**Finding the biaxial strain in the (001) plane that gives HfO2 (P4_2/nmc) a target mean nearest-neighbour distance**

I look for the biaxial strain in the (001) plane at which the mean nearest-neighbour distance of HfO2 (P4_2/nmc) comes to 2.1192 Å, within 0.0030 Å, using PBE in GPAW 26.7.0. I can give results for 0, +1.5, +3 and +4.5 % only, since these are the settings at which runs are possible.

The first run, at 0 %, gives 2.0815 Å. So far the result is too low, and stretching a crystal usually moves its atoms apart. I therefore tried +1.5 % next and got 2.0960 Å. A straight line through the last two runs reaches the target at about +3.9 %. The nearest available setting is +4.5 %, which gives 2.1242 Å. Since the target falls between the runs at +1.5 % and +4.5 %, I run next at +3 % in between and get 2.1102 Å. The closest result I obtained is 2.1242 Å, for +4.5 %. It is not within the tolerance of the target. The neighbouring settings +3 % and +4.5 % bracket 2.1192 Å, and a straight line between their results crosses it at about +4.0 %.